**Ni (fcc): finding the biaxial strain in the (111) plane that gives a chosen density**

This section determines the biaxial strain in the (111) plane at which Ni (fcc) attains a density of 8.83 g/cm³, with a tolerance of 0.01 g/cm³. All runs use CHGNet 0.3.0 in the chgnet package. The available runs are limited to 0, +0.8, +1.6 and +2.4 %.

We begin at 0 %. The result is 9.07 g/cm³. At this stage the value is too high. Because stretching a crystal usually lowers its density, the search moves to +0.8 %. The result is 8.98 g/cm³. By a linear estimate, the target lies at about +2.13 %. The closest setting we can use is +2.4 %, which gives 8.83 g/cm³. The result falls within the tolerance around the target. The search is complete after three runs.

The table below lists all runs described above in the order in which they were made.

```
strain (%),density (g/cm³)
0,9.07
0.8,8.98
2.4,8.83
```